**Selection of gallium-doped crystals by change in volume per atom**

Among 9 gallium-doped crystals, one with a change in volume per atom of -0.90 %, within 0.10 %, was sought. Each candidate was calculated in turn with CHGNet 0.3.0 in the chgnet package. The distance to the site's neighbours of each candidate was known from earlier calculations and is listed below.

| candidate | crystal structure | defect | mean distance to neighbours (Å) |
|---|---|---|---|
| Mg4Si2GeSnN8 | P1 | Ga-doped, cell of 32 atoms | 1.952 |
| Zn2HgSeS2 | P3m1 | Ga-doped, cell of 36 atoms | 2.467 |
| MgZnF4 | Cmmm | Ga-doped, cell of 24 atoms | 1.968 |
| TiFe2Sn | Heusler | Ga-doped, cell of 32 atoms | 2.530 |
| Fe3O4 | Fd-3m | Ga-doped, cell of 28 atoms | 1.896 |
| WB2 | P6_3/mmc | Ga-doped, cell of 48 atoms | 1.962 |
| Si3Ge2 | Cm | Ga-doped, cell of 30 atoms | 2.483 |
| Si9Sn | I-4m2 | Ga-doped, cell of 50 atoms | 2.445 |
| Si5Ge2Sn | R3m | Ga-doped, cell of 32 atoms | 2.432 |

The choice of the next candidate was guided by earlier results for gallium-doped crystals: in these, a larger distance to the site's neighbours was mostly found together with a smaller change in volume per atom. Ga-doped WB2 was taken as the first candidate. Its change in volume per atom was 2.95 %. This was too high, so a crystal with a larger distance to the site's neighbours came next: Ga-doped TiFe2Sn, with a distance to the site's neighbours of 2.530 Å. It gave -0.96 %. The search ended here, since this crystal was the one being looked for.